The density of AsPO4 (Pnma) should come to 3.86 g/cm³, within 0.01 g/cm³. Runs with PET-MAD-S 1.6+D3(BJ) in UPET search for the biaxial strain in the (100) plane that gives it. Runs are possible only at -3, -2, -1 and 0 %.

First run at 0 %: 3.78 g/cm³. The value so far is too low. Since stretching a crystal usually lowers its density, the next run uses -1 %, which gives 3.82 g/cm³. The linear estimate from the last two runs is about -2.0 %, so the next run is at -2 %, the nearest setting: 3.86 g/cm³. The result is within tolerance, which ends the search after three runs.

For reference, here are all runs described above, in the order they were made:

```
strain (%)  density (g/cm³)
0                      3.78
-1                     3.82
-2                     3.86
```